## Minimum direct gap as a selection criterion for crystals that contain selenium

Among 15 crystals that contain selenium we look for a crystal whose minimum direct gap is 2.403 eV to within 0.100 eV. Each candidate is calculated separately with G0W0@HSE06, using VASP 6.6.1. The crystal structures were relaxed beforehand with r2SCAN.

The search is guided by the mean atomic mass, which is known for all candidates:

| candidate | structure | mean atomic mass (u) |
|---|---|---|
| BiSbSeO2 | Cmmm | 88 |
| Al2TeSe4 | I4/m | 71 |
| ZnSe | zinc blende | 72 |
| ZnAu2SnSe3S | Cm | 106 |
| ZnCd3Se4 | P3m1 | 90 |
| MgIn2Se4 | I-42m | 81 |
| ZnBeTeSe | Pmm2 | 70 |
| AlCuSe2 | I-42d | 62 |
| AlHgAsSe | R3m | 95 |
| AlAuSe2 | I-42d | 95 |
| SiSe2 | I-42d | 62 |
| MgZn3Te2Se2 | P3m1 | 79 |
| MgAl2Se4 | I-42m | 56 |
| ZnAlAsSe | R3m | 62 |
| Pb3Te2Se | I4/mmm | 159 |

For crystals that contain selenium, earlier results suggest that a higher mean atomic mass usually comes with a smaller minimum direct gap, so the choice follows that trend.

The calculation for ZnAu2SnSe3S, the first candidate, gives a minimum direct gap of 0.701 eV.

The value is too low. Moving to a lower mean atomic mass, we calculate SiSe2, whose mean atomic mass is 62 u, and obtain 3.978 eV.

Linear estimate from the last two results: the target should lie at a mean atomic mass near 83 u. The closest remaining candidate is MgIn2Se4, with 81 u. Its result is 2.419 eV.

With a result this close to 2.403 eV, this crystal is the one looked for, and the search is complete.